This search uses HSE06@PBE in GPAW to find out at which share of Sr replaced by Ca the band gap of SrO (rock salt) comes to 5.221 eV, within 0.030 eV. For the record, PBEsol was used to relax the crystal structures before these values were calculated. Runs can be done only at 0, 25, 50, 75 and 100 %, and at no other settings.

First up is 100 %, giving 5.612 eV.

Run one used an extreme setting, and its value was too high. That leaves settings on one side only, and 50 % comes next, giving 5.210 eV.

That is within tolerance of the target, so the search stops here after two runs.